Finding a target transverse speed of sound in crystals that contain molybdenum

Which of 14 crystals that contain molybdenum has a transverse speed of sound of 2.917 km/s, within 0.040 km/s? We calculate the transverse speed of sound one candidate at a time with EAM in LAMMPS. Here is the mean nearest-neighbour distance of each candidate, taken from earlier calculations.

| candidate | mean nearest-neighbour distance (Å) |
|---|---|
| Ta5CoMo4 (P4/mmm) | 2.746 |
| TaW6Mo (R-3m) | 2.753 |
| FeMo7 (Im-3m) | 2.703 |
| Ta2WMo3 (Amm2) | 2.747 |
| TiMo4 (Fmmm) | 2.716 |
| W4Mo3 (Fmmm) | 2.738 |
| AlW2Mo (Imm2) | 2.719 |
| W5Mo3 (R32) | 2.625 |
| CuPtMo6 (Pm-3) | 2.567 |
| Ag2Mo (Immm) | 2.805 |
| W3Mo (Fm-3m) | 2.743 |
| W2Mo5 (C2/m) | 2.728 |
| AgMo (CsCl type) | 2.774 |
| FeMo2 (P-3m1) | 2.636 |

Earlier results show a trend for crystals that contain molybdenum. A larger mean nearest-neighbour distance usually comes with a lower transverse speed of sound. We choose candidates with this in mind. For Ag2Mo, the first candidate, the transverse speed of sound is 1.834 km/s. This is too low, so we pick a crystal with a smaller mean nearest-neighbour distance: W5Mo3, at 2.625 Å. It gives 2.905 km/s. This is the crystal we wanted. We stop here.